Finding the strain along [110] under uniaxial stress that gives MgIn2 (I4/mmm) a chosen volume per atom

Our task is to find the strain along [110] under uniaxial stress at which MgIn2 (I4/mmm) has a volume per atom of 22.57 Å³, within 0.01 Å³. Calculations with LDA, run in GPAW, will answer it. The choice is restricted to 0, +1.5, +3 and +4.5 %, since these are the only settings at which a run can be made.

The search opens with a run at 0 %, which gives 22.39 Å³.

So far the value is too low. Physics gives a clear hint here: stretching a crystal usually gives it more volume. Following that hint, we move to +1.5 % and obtain 22.40 Å³.

We moved in the right direction, but too little. The next run, further on at +3 %, gives 22.49 Å³.

A straight line through the last two runs reaches the target at about +4.3 %. The nearest setting available is +4.5 %, which gives 22.57 Å³.

This is within the tolerance, and the search ends here after four runs.